## Reaching a target volume per atom in InPtRuSb (Cm) by adjusting the biaxial strain in the (001) plane

Using SevenNet-l3i5 in SevenNet, we look for the biaxial strain in the (001) plane that brings the volume per atom of InPtRuSb (Cm) to 19.475 Å³, with a tolerance of 0.030 Å³. The available settings are limited to -1.2, 0, +1.2 and +2.4 %.

The first run, at +1.2 %, gives 19.843 Å³. Our current value is too high, and stretching a crystal usually gives it more volume. The search therefore moves to -1.2 %, which gives 19.481 Å³. This lies within the tolerance around the target of 19.475 Å³, and the search stops after two runs.